We want to find the biaxial strain in the (0001) plane at which MgTiO3 (R-3) has a minimum direct gap of 5.930 eV, within 0.004 eV. To find it, we use calculations with GLLB-SC, carried out in GPAW 26.7.0. These calculations start from structures that had been relaxed with PBE, not with the method used for the values themselves. Calculations are available only at the following settings: -2, -1, 0, +1 and +2 %.

Our starting point is 0 %, which gives 5.922 eV.

The result is too low, but one run says nothing about the direction. A second run at −1 % gives 5.944 eV.

The target of 5.930 eV lies between the results for −1 % and 0 %, which are neighbouring settings, but neither result is within the tolerance. The closer of the two is 0 %, at 5.922 eV. A straight line between the two results reaches the target at about −0.4 %.